Finding the biaxial strain in the (001) plane that gives NbCoRuMo (Pmmm) the in-plane stress we want

The question here is at which biaxial strain in the (001) plane the in-plane stress of NbCoRuMo (Pmmm) reaches 2.6 GPa, within 0.5 GPa. We'll answer it with PBE calculations in GPAW 26.7.0. We can only run it at -2.4, -1.2, +1.2 and +2.4 %, so those are the settings to pick from.

We start at −1.2 % and get −3.0 GPa. So far the result is too low. The physics helps here: more stretching needs more tensile stress. Following that, we pick +2.4 %, which comes out at 3.8 GPa. The results at −1.2 % and +2.4 % straddle the target, so we go to +1.2 %, between the two, and get 2.3 GPa. That lands inside the tolerance around the target of 2.6 GPa, so we stop.